# K3SbS4 (I-43m): finding the thickness of a film with (001) faces that gives the wanted band gap

We look for the thickness of a film with (001) faces at which the band gap of K3SbS4 (I-43m) reaches 2.125 eV, within 0.008 eV, and answer this with PBEsol calculations in VASP. We restrict the search to 7.7, 11.5, 15.3 and 19.2 Å, since the setup allows runs at these settings only.

We begin with a run at 7.7 Å, which gives 2.257 eV. At the outermost setting the first run gives a value that is too high. The remaining candidates all lie on one side, and the next run, with 15.3 Å, gives 2.128 eV. The result matches 2.125 eV within the tolerance, and the search stops after two runs.